Finding the pressure that gives Au2Bi (cubic Laves) the wanted density

This search concerns Au2Bi (cubic Laves). We want the pressure at which its density is 16.448 g/cm³, within 0.040 g/cm³. All runs use PBEsol in VASP 6.6.1. Pick the setting from this list: 0, 2, 4 and 6 GPa. Other values cannot be run.

The first run is at 0 GPa. It gives 15.987 g/cm³. So far the result is too low. We use a known fact here: pressure raises the density. This points to 2 GPa, which gives 16.234 g/cm³.

We draw a straight line through the last two results. It meets the target at about 3.7 GPa. We run at 4 GPa, the closest setting we have, and get 16.471 g/cm³. This lies within the tolerance. The search took three runs.

All runs are collected in the following table, in the order in which they were made.

| pressure (GPa) | density (g/cm³) |
|---|---|
| 0 | 15.987 |
| 2 | 16.234 |
| 4 | 16.471 |